## Selection of a crystal by band gap from crystals of space group R3m that contain selenium

A band gap of 2.39 eV, to within 0.04 eV, is the aim of a search among 12 crystals of space group R3m that contain selenium. Candidates are calculated one at a time with HSE06 in the unnamed plane-wave code. Relaxation of the structures had been carried out beforehand with PBE.

Values of the mean atomic mass are known for all candidates and are summarised below.

| candidate | mean atomic mass (u) |
|---|---|
| MnZnSe2 | 69.6 |
| Mg2Zn3Te3Se2 | 78.5 |
| Zn2Pb2Te3Se | 125.9 |
| MgMnSe2 | 59.3 |
| Mg4TeSe3 | 57.7 |
| Sn4Se3S5 | 72.7 |
| Zn4CdHg3Se8 | 100.5 |
| Tl3AsSe3 | 132.1 |
| NbCu3SeS3 | 57.3 |
| Zn3Be2Te3Se2 | 75.5 |
| NbCu3Se3S | 69.1 |
| Zn4Cd3HgSe8 | 89.4 |

The choice is guided by earlier results for crystals of space group R3m that contain selenium, in which those with a higher mean atomic mass mostly have a smaller band gap. Zn4CdHg3Se8 is calculated first and yields 0.85 eV. This is too low, so a crystal with a lower mean atomic mass is taken next: NbCu3SeS3, with 57.3 u. It gives 2.52 eV. Linear estimation from the last two results gives a mean atomic mass of about 60.7 u. The nearest remaining candidate, MgMnSe2 (59.3 u), is calculated and gives 2.20 eV. The result falls short of the target, and a candidate with a lower mean atomic mass is therefore chosen, namely Mg4TeSe3 (57.7 u). It yields 2.37 eV. This crystal is therefore the one sought, and the search is ended.